A screen of sheets that contain iodine by band gap

Among 10 sheets that contain iodine, the question is which has a band gap of 2.52 eV, within 0.09 eV. To answer it, candidates are calculated in turn with PBE+D3(BJ) in GPAW.

Values of the mean nearest-neighbour distance for all candidates, known from earlier calculations, are given here.

| candidate | form | mean nearest-neighbour distance (Å) |
|---|---|---|
| CdI2 | parallel, I over Cd | 2.9993 |
| AlCuAsI | 2 layers | 2.4992 |
| SbAsI6 | single layer | 2.8999 |
| BiTeI | single layer | 3.1159 |
| Al2GeI2 | turned 180°, I over Al | 2.7414 |
| CrI2 | 4 layers | 2.7427 |
| IrAsI | 2 layers | 2.5620 |
| PbI2 | single layer | 3.2437 |
| BiIO | 3 layers | 2.6904 |
| NiICl | 3 layers | 2.5350 |

Earlier data on sheets that contain iodine show a tendency that helps here. Those with a larger mean nearest-neighbour distance mostly also have a larger band gap, and the next candidate is chosen accordingly.

1. The first candidate is AlCuAsI, with a band gap of 0.00 eV.
2. Because this is too low, we try BiTeI, which has a larger mean nearest-neighbour distance (3.1159 Å), and obtain 1.60 eV.
3. The result falls short, and the next choice is PbI2, whose mean nearest-neighbour distance of 3.2437 Å is larger. It yields 2.57 eV.

With this result the search is complete, and this is the crystal that was looked for.